Crystals of space group P-3m1 that contain silicon with a prescribed density of states near the Fermi level

Which of the 9 crystals of space group P-3m1 that contain silicon has a density of states near the Fermi level of 0.255 states/eV per atom, within 0.010 states/eV per atom, is found by calculating candidates in turn with PBEsol in Quantum ESPRESSO 7.5. The structures used here are those relaxed with PBE. The following table lists the mean atomic mass of the candidates, which is known beforehand.

\begin{tabular}{lr}
\hline
candidate & mean atomic mass (u) \\
\hline
ZrHfIn2Si2 & 93 \\
Co2PdSi6 & 44 \\
Co2NiSi6 & 38 \\
CoNi2Si6 & 38 \\
HfTaIn2Si2 & 108 \\
CdCu2SiO4 & 41 \\
Co2RuSi6 & 43 \\
SiSn & 73 \\
ZnCu2SiO4 & 36 \\
\hline
\end{tabular}

The choice is guided by earlier results for crystals of space group P-3m1 that contain silicon: in these, a higher mean atomic mass mostly comes with a higher density of states near the Fermi level. The first candidate is SiSn. Its density of states near the Fermi level comes out at 0.311 states/eV per atom. To lower the result, Co2PdSi6 is taken next, with a lower mean atomic mass of 44 u. It gives 0.249 states/eV per atom. The result is within the tolerance, so this is the crystal that was looked for.